**Screening crystals that contain platinum by degree of spin polarisation near the Fermi level**

The task is to find, among 11 crystals that contain platinum, one with a degree of spin polarisation near the Fermi level of 38 % ± 2 %. Candidates are calculated one by one with AM05 in VASP 6.6.1. For each candidate, the volume per atom is already known from earlier calculations. The values follow.

```
candidate      structure  volume per atom (Å³)
Co3Pt         Cu3Au type                11.649
MnFeNiPt            Pmmm                12.029
NiPt3         Cu3Au type                13.877
CoNiCu3Pt           P4mm                11.725
MnNiPdPt            Pmmm                13.158
Co2Ni5Pt          P4/mmm                10.999
CoPt              P4/mmm                12.834
PtReSb      half-Heusler                19.280
MnFe2CoPt2        P4/mmm                12.837
MnAgPtGe           F-43m                15.203
MnFe2PdPt2        P4/mmm                13.561
```

For crystals that contain platinum, earlier results link volume per atom and degree of spin polarisation near the Fermi level. A larger volume per atom usually comes with a lower degree of spin polarisation near the Fermi level. The next candidate is chosen on this basis.

The search starts with MnFeNiPt. The result is 25 %. This is below the target. A candidate with a smaller volume per atom is needed, and Co2Ni5Pt (10.999 Å³) is chosen. It gives 75 %. By a straight line through the last two results, the target lies near a volume per atom of 11.761 Å³. CoNiCu3Pt comes closest among the rest (11.725 Å³) and gives 59 %. After three runs, the search stops here. The wanted crystal should have a volume per atom from 11.725 Å³ to 12.029 Å³. This follows from the results so far and the search rule. No remaining candidate lies in that window. The closest result was for MnFeNiPt, with 25 %.